### Finding the strain along a shortest lattice vector under uniaxial stress at which B2PN (single layer) reaches a target minimum direct gap

Which strain along a shortest lattice vector under uniaxial stress gives B2PN (single layer) a minimum direct gap of 1.42 eV? We accept results within 0.02 eV. The calculations use tblite 0.8.0 with GFN1-xTB. Only a fixed set of settings can be used. These are -1.6, -0.8, 0, +0.8 and +1.6 %.

We begin with 0 % and obtain 1.52 eV. We are above the target. To find the direction, we also run at +1.6 %. This gives 1.70 eV. By a straight line through the last two runs, the target lies near −0.89 %. The nearest setting is −0.8 %. It yields 1.41 eV. The value matches 1.42 eV within the tolerance, and no further run is needed.